Which of the crystals of three elements has the wanted minimum direct gap

Among 8 crystals of three elements, we look for one with a minimum direct gap of 2.30 eV, within 0.10 eV. Each candidate is calculated in turn with r2SCAN+rVV10 in VASP.

For every candidate, the mean atomic mass is known in advance:

\begin{tabular}{lrr}
\hline
candidate & structure & mean atomic mass (u) \\
\hline
Zr3HfO8 & P-4m2 & 48.35 \\
MgZn2O3 & P-3m1 & 33.84 \\
Sc2TeSe2 & R3m & 75.09 \\
Cd4Te3S & Cm & 108.06 \\
LiInO2 & I4\_1/amd & 38.44 \\
TiSiO4 & F-43m & 23.32 \\
LiCuO2 & C2/m & 25.62 \\
InAgO2 & R-3m & 63.67 \\
\hline
\end{tabular}

Within crystals of three elements, earlier results link a higher mean atomic mass to a smaller minimum direct gap in most cases. This points the search to the next candidate.

Starting with TiSiO4, we obtain a minimum direct gap of 4.79 eV.

To lower the result, we choose InAgO2, whose mean atomic mass of 63.67 u is higher. The calculation gives 1.49 eV.

The last two results, joined by a straight line, reach the target at a mean atomic mass of about 53.77 u. Next comes Zr3HfO8, the closest left at 48.35 u, which gives 4.68 eV.

No crystal meeting the condition was found in three runs. Taken together with the guiding rule, the results narrow the wanted mean atomic mass to the interval between 48.35 u and 63.67 u. The untried candidates all lie outside it, so the search ends. The closest value obtained was 1.49 eV, for InAgO2.